Share of As replaced by P required for a given volume per atom of AlInAs2 (P-4m2)

Question: at which share of As replaced by P does the volume per atom of AlInAs2 (P-4m2) reach 24.047 Å³, within 0.100 Å³? Calculations with PBE in the unnamed plane-wave code are used to answer it. The settings at which a run can be performed are 0, 25, 50, 75 and 100 %, and no intermediate values are available.

Run 1 is made at 50 %. Result: 24.821 Å³.

Too high. A second run at 0 % is needed to see which way the value moves. It gives 26.303 Å³.

By a linear estimate through the last two points, the target lies at about 76 %. The next run uses 75 % and yields 24.116 Å³.

The result matches 24.047 Å³ within the tolerance. The search ends here.